Tuning the volume per atom of AlB3N4 (Pm) by strain along [100] under uniaxial stress

Here we look for the strain along [100] under uniaxial stress at which the volume per atom of AlB3N4 (Pm) equals 7.555 Å³, within 0.010 Å³, based on rev-vdW-DF2 calculations in VASP 6.6.1. Runs are available only at the following settings: -2, -1, 0, +1 and +2 %.

The first calculation is done at +1 % and comes out at 7.668 Å³. At this point the value is too high. We know that stretching a crystal usually gives it more volume. Following that, the next choice is −1 %, and the result is 7.553 Å³. This result is close enough to the target of 7.555 Å³, and the search stops after two runs.